SiGe5N8 (Pm): setting the volume per atom through the choice of strain along [001] under uniaxial stress

I searched for the strain along [001] under uniaxial stress that gives SiGe5N8 (Pm) a volume per atom of 12.094 Å³, accepting a deviation of 0.006 Å³. All runs used r2SCAN with VASP 6.6.1. No settings other than -0.75, 0, +0.75 and +1.5 % can be used for the runs.

At +0.75 %, the calculation gives 12.056 Å³. Because stretching a crystal usually gives it more volume, and the current value is too low, the appropriate next step is +1.5 %. The run there gives 12.091 Å³. This lies within the tolerance, so the search ends here.